Searching films with (10-10) faces for a given surface energy

The task in this entry is to find, among 10 films with (10-10) faces, one whose surface energy is 0.34 J/m² within 0.08 J/m². Each candidate is calculated separately with PBE in GPAW. The mean nearest-neighbour distance of each candidate is known from earlier calculations and is listed below.

```
candidate      crystal structure    film  mean nearest-neighbour distance (Å)
GaInS3(10-10)                R32   3.7 Å                               2.3936
BeTe(10-10)             wurtzite  13.8 Å                               2.4067
SiC(10-10)             NiAs type   5.0 Å                               1.9827
Al2In(10-10)           CdI2 type  15.9 Å                               2.8597
BP(10-10)               wurtzite  13.8 Å                               1.9313
Fe2Si(10-10)               P-3m1  13.6 Å                               2.3739
NaSrP(10-10)               P-62m  20.0 Å                               2.9750
Zn(10-10)                    hcp  11.4 Å                               2.6258
CdTe(10-10)             wurtzite   4.0 Å                               2.7858
ZrSiC2(10-10)             P6_3mc   8.8 Å                               1.9521
```

Among films with (10-10) faces, a larger mean nearest-neighbour distance has mostly gone with a lower surface energy in earlier results. I let this guide which candidate to try.

A first calculation, for BP(10-10), gives a surface energy of 1.46 J/m².

Since the result lies above the target, I choose a candidate with a larger mean nearest-neighbour distance. It is BeTe(10-10) (2.4067 Å), and the result is 0.37 J/m².

So this is the crystal the search was meant to find.